The share of Ru replaced by Co is sought at which the transverse speed of sound of AlRu (CsCl type) comes to 3.901 km/s, within 0.020 km/s. The transverse speed of sound is calculated with r2SCAN in the unnamed plane-wave code. Runs can be made only at 0, 25, 50, 75 and 100 %.

Starting at 75 %: 4.579 km/s.

Since the value is too high and one run cannot show the direction, the next run is at 100 %. It gives 4.687 km/s.

Wrong direction. Next run on the other side, at 50 %: 4.318 km/s.

Right direction, too short. Next run at 25 %: 3.949 km/s.

The step helped but fell short. Going further, to 0 %, gives 3.827 km/s.

Between 0 % and 25 % there is no further setting, and the target of 3.901 km/s lies between their results. Neither result is within the tolerance. The best available is 25 %, which gives 3.949 km/s. Interpolating linearly gives an estimate of about 15 % for the target.